We search for the share of V replaced by Ta that brings the lattice parameter b of V3MoO8 (Cm) to 3.80 Å, allowing 0.01 Å, using PBE in the unnamed code. The setting can take the values 0, 33.3, 66.7 and 100 %, and runs at intermediate settings are not possible.

At 100 %, the first result is 4.10 Å. Run one was made at the edge of the available settings. Its value was too high, which leaves settings on one side only. Setting 66.7 % comes next and gives 4.01 Å. The last step went the right way but not far enough, so we continue to 33.3 %. It gives 3.85 Å. Since the last step fell short, we go on to 0 %, which returns 3.80 Å. That meets the target of 3.80 Å within the tolerance. The search ends after four runs.